Among 14 crystals that contain aluminium, a crystal is sought whose shear modulus is 106.31 GPa, to within 4.00 GPa. For this purpose the shear modulus is calculated candidate by candidate with SevenNet-0 using SevenNet 0.13.0. The formation energy of each candidate is known from earlier calculations and is listed in the table below.

| candidate | structure | formation energy (eV/atom) |
|---|---|---|
| AlInBiSb | R3m | −0.0311 |
| ScAlN2 | R-3m | −1.5369 |
| Al3AsP2 | P3m1 | −0.5938 |
| LaTiAl2O6 | P4/mmm | −2.8266 |
| Al6CoNiRu | P3m1 | −0.4275 |
| AlAuSe2 | R3m | −0.4316 |
| TiAlCoRu | F-43m | −0.7513 |
| AlGa3Sb2As2 | Pmm2 | −0.2532 |
| Al2Ga9InN12 | Cm | −0.6154 |
| Sc2AlN3 | P-3m1 | −1.6685 |
| NbMnAlCo | F-43m | −0.3887 |
| AlGa2AsP2 | P3m1 | −0.4757 |
| Mn3Al6CoCu2 | P4/mmm | −0.3301 |
| AlInCu2O4 | R-3m | −1.5416 |

Among crystals that contain aluminium, earlier results indicate that the shear modulus is mostly lower where the formation energy is higher. The candidates are selected with this in mind. The search begins with AlInBiSb, and its shear modulus is found to be 11.56 GPa. A crystal with a lower formation energy is needed because the last value is too low. The choice falls on Sc2AlN3 (formation energy −1.6685 eV/atom), which gives 105.72 GPa. This crystal is therefore the one that was sought, and the search ends.